The biaxial strain in the (10-10) plane at which Ni3Mo2P (P6_3/mmc) has the wanted density

The question is which biaxial strain in the (10-10) plane gives Ni3Mo2P (P6_3/mmc) a density of 9.342 g/cm³, to within 0.010 g/cm³. I answered it with SevenNet-l3i5 calculations in SevenNet. Runs are only available at -2.25, -1.5, -0.75 and 0 %.

I started at 0 % and got 9.130 g/cm³. The value is too low, and since stretching a crystal usually lowers its density, the next run uses -0.75 %. It gives 9.202 g/cm³. A straight line through the last two runs reaches the target at about -2.21 %. The nearest available setting is -2.25 %, which gives 9.344 g/cm³. This is within the tolerance, and the search is done.